### Selection among crystals of space group R-3m of a crystal with a prescribed maximum zone-centre phonon frequency without LO shift

The aim is to identify, among 11 crystals of space group R-3m, one with a maximum zone-centre phonon frequency without LO shift of 88.51 cm⁻¹ within 20.00 cm⁻¹. The candidates are calculated one after the other with PET-MAD-S 1.6 in UPET 0.3.1. From earlier calculations, the bulk modulus is known for each of the candidates. The table below gives these values.

| candidate | bulk modulus (GPa) |
|---|---|
| Ba4CdHgSn2 | 28.72 |
| TaNbSi2 | 154.05 |
| ScVC2 | 225.12 |
| Zr5SiN8 | 208.21 |
| Ra2SrP2O8 | 69.96 |
| Sr2PBr | 32.86 |
| Zr5CN4 | 213.65 |
| Al4GaN5 | 242.32 |
| Ca6As3P | 40.46 |
| SrCdF4 | 90.93 |
| Hf3PtS8 | 46.41 |

The selection makes use of the observation, from earlier results for crystals of space group R-3m, that a higher bulk modulus is mostly accompanied by a higher maximum zone-centre phonon frequency without LO shift.

As the first candidate, Ca6As3P is taken. Its maximum zone-centre phonon frequency without LO shift comes out as 269.10 cm⁻¹.

A crystal with a lower bulk modulus is needed because the last value is too high. The choice falls on Ba4CdHgSn2 (bulk modulus 28.72 GPa), which gives 98.46 cm⁻¹.

Since this value lies within the tolerance, the crystal is identified as the one that was sought, two runs having been made in all.